**The biaxial strain in the (100) plane at which KNaZrN2 (P-4m2) reaches the wanted strain normal to the plane**

I looked for the biaxial strain in the (100) plane at which KNaZrN2 (P-4m2) has a strain normal to the plane of 2.61 %, within 0.30 %. The runs used PBEsol in Quantum ESPRESSO. We can only run it at -2, -1, +1 and +2 %.

The starting point was +2 %, which gave −3.12 %. The value is too low. From physics, a crystal that is stretched in a plane usually gets thinner across it. So the next run uses +1 %. The result is −1.54 %. A straight line through the last two runs reaches the target at about −1.6 %. The nearest available setting is −2 %. It gave 2.42 %. This lies within the tolerance of the target. The search took three runs.